# The share of Br replaced by Cl at which CsSnBr3 (Pnma) reaches a target mean nearest-neighbour distance

Calculations with PBEsol in GPAW 26.7.0 were used to find the share of Br replaced by Cl at which CsSnBr3 (Pnma) has a mean nearest-neighbour distance of 3.0204 Å, within 0.0080 Å. Runs can be performed at 0, 16.7, 58.3, 91.7 and 100 %, and at no other setting.

The first run, at 16.7 %, gave 3.0065 Å. Since one run alone gives no direction and the value was too low, a second run followed at 58.3 %. It yielded 2.8807 Å. The last step went the wrong way, so the next run was at 0 %, on the other side. It gave 3.0254 Å. This lies within the tolerance of the target value. No further runs are needed. Interpolating between the runs, exactly 3.0204 Å would be reached at about 4.42 %.

The runs described in this section are listed below in the order of execution.

| share replaced (%) | mean nearest-neighbour distance (Å) |
|---|---|
| 16.7 | 3.0065 |
| 58.3 | 2.8807 |
| 0 | 3.0254 |